Goal: a band gap of 2.762 eV, within 0.200 eV, among 11 crystals that contain oxygen. Method: r2SCAN in GPAW, applied to one candidate after another. For each candidate, earlier calculations provide the formation energy. These values are collected below.

| candidate | formation energy (eV/atom) |
|---|---|
| ZrHfSn2O8 (P2) | -2.7918 |
| HfSi3O8 (Fmm2) | -3.0175 |
| ZnCdBi4O12 (Pm) | -0.9210 |
| NbPb2SbO6 (Pmm2) | -1.7552 |
| Sc2O3 (P4_2/mcm) | -3.4042 |
| Y4HfSi3O14 (R-3m) | -3.4525 |
| ZrHf2GeO8 (Cmmm) | -3.2019 |
| NaSrHfNbO6 (F-43m) | -3.1829 |
| HfO2 (P4_2/nmc) | -3.7520 |
| NaInW2O8 (I-4) | -2.2092 |
| BaGe2O5 (P-1) | -2.1543 |

Earlier results on crystals that contain oxygen help here. Where the formation energy is higher, the band gap is mostly smaller. The next candidate is chosen on this basis.

The search begins with ZrHfSn2O8, which gives 3.842 eV. Too high. The next choice is NaInW2O8, whose formation energy is higher, at -2.2092 eV/atom. Its result is 2.646 eV. This crystal is the one sought. The search took two runs.